### Effective hole mass of crystals of four elements: search for a target value

Which of 16 crystals of four elements has an effective hole mass of 1.414 mₑ, within 0.080 mₑ? The effective hole mass is calculated with LDA in SIESTA 5.4.2, one candidate at a time. Before these calculations, all structures had been relaxed with PBEsol. The table lists the minimum direct gap of each candidate from earlier calculations.

```json
[
  {"candidate": "TaNbAl2O8 (Pnc2)", "minimum direct gap (eV)": 2.91},
  {"candidate": "ScInC3N6 (R3c)", "minimum direct gap (eV)": 2.61},
  {"candidate": "Ca2ZrGeO6 (Amm2)", "minimum direct gap (eV)": 3.10},
  {"candidate": "ZnSnBi2O6 (R3)", "minimum direct gap (eV)": 3.20},
  {"candidate": "HfSiGe2O8 (Pmmm)", "minimum direct gap (eV)": 1.28},
  {"candidate": "AlInTeC (R3m)", "minimum direct gap (eV)": 0.67},
  {"candidate": "Li6AsPO8 (P23)", "minimum direct gap (eV)": 4.33},
  {"candidate": "Zr2HfSiO8 (I-4)", "minimum direct gap (eV)": 4.13},
  {"candidate": "NaLiAs2Se4 (Cm)", "minimum direct gap (eV)": 0.59},
  {"candidate": "Al2GaIn2As5 (Cm)", "minimum direct gap (eV)": 0.55},
  {"candidate": "YAlGa2N4 (Pm)", "minimum direct gap (eV)": 1.88},
  {"candidate": "Al2GaInSb4 (Cm)", "minimum direct gap (eV)": 0.35},
  {"candidate": "Cs2Pb2Br3Cl3 (Pmmm)", "minimum direct gap (eV)": 1.44},
  {"candidate": "Zn2GeSnN4 (Pc)", "minimum direct gap (eV)": 1.04},
  {"candidate": "AlGa2In2P5 (R3m)", "minimum direct gap (eV)": 0.87},
  {"candidate": "Sr2YInSe5 (Cmc2_1)", "minimum direct gap (eV)": 1.20}
]
```

Among crystals of four elements, a larger minimum direct gap has mostly gone with a larger effective hole mass in earlier results. The search uses this to pick the next candidate.

First, AlGa2In2P5 is calculated: 0.206 mₑ.

Since the value is below the target, TaNbAl2O8 is chosen for its larger minimum direct gap of 2.91 eV. Its result is 1.415 mₑ.

The search ends with this crystal, which meets the target of 1.414 mₑ after two runs.